# Which of the crystals that contain scandium has the wanted effective hole mass

Which of 11 crystals that contain scandium has an effective hole mass of 1.981 mₑ, within 0.030 mₑ? To find out, we calculate the effective hole mass with LDA in VASP for one candidate after another. For each candidate, the minimum direct gap from earlier calculations is as follows.

```
candidate   structure  minimum direct gap (eV)
Sc3Ga2N5         C2/m                    1.359
YScTa2O8           P2                    4.195
ScAlGa2Se6         R3                    0.841
Y2ScGaN4         R-3m                    1.275
Sc2AlIn3N6       C2/m                    2.570
YSc3In2N6        C2/m                    0.558
YScN2            P3m1                    1.821
Sc3AlIn2N6       C2/m                    0.819
Sc2Ga2InN5       R-3m                    1.326
Sc2ZnO4        spinel                    2.970
ScTaO4          P-4m2                    2.887
```

Among crystals that contain scandium, a larger minimum direct gap has mostly gone with a larger effective hole mass in earlier results. We use this to pick the next candidate.

The search begins with ScTaO4, and the result is 1.148 mₑ. The value lies below the target. The next candidate, YScTa2O8, has a larger minimum direct gap of 4.195 eV and yields 1.964 mₑ. So this is the crystal that was looked for, and no further candidates need to be checked.